At which strain along [001] under uniaxial stress does the density of Y6ScAlN8 (C2/m) come to 5.673 g/cm³, within 0.004 g/cm³? This is answered with PBEsol in VASP 6.6.1. The calculations cover only the settings -3, -2, -1 and 0 %.

The search starts at 0 %. This gives 5.643 g/cm³. The result so far is too low. Since stretching a crystal usually lowers its density, the next setting is −1 %. It gives 5.673 g/cm³. The result is close enough to the target. The search took two runs.